Goal: find a crystal among 11 crystals of space group P2 with a band gap of 3.109 eV ± 0.100 eV. Each candidate gets its own LDA run in SIESTA 5.4.2. The crystal structures were relaxed with r2SCAN beforehand. Known mean atomic mass for all candidates:

```
candidate    mean atomic mass (u)
ZrHfTi2O8                      41
ZrHfSi2O8                      38
ZrHfNb2O8                      49
Sc2TaNbO8                      41
ZrHfSn2O8                      53
ZrHfGe2O8                      45
Ta3Mo3C4N2                     76
TaNbAl2O8                      38
Ga8As5P3                       64
AgAu2PdSn16                   125
TiNbVSi6                       40
```

The choice leans on earlier results for crystals of space group P2, where a higher mean atomic mass has mostly meant a smaller band gap. I started with ZrHfGe2O8, which gives a band gap of 2.945 eV. That's too low, so next is a crystal with a lower mean atomic mass: ZrHfTi2O8, at 41 u. It gives 2.657 eV. With ZrHfTi2O8, the result moved off target despite its mean atomic mass. The search goes on. Since the result is too low, we chose ZrHfSi2O8, whose mean atomic mass is lower at 38 u, and obtained 3.065 eV. That matches the target of 3.109 eV, and the search is done after three runs.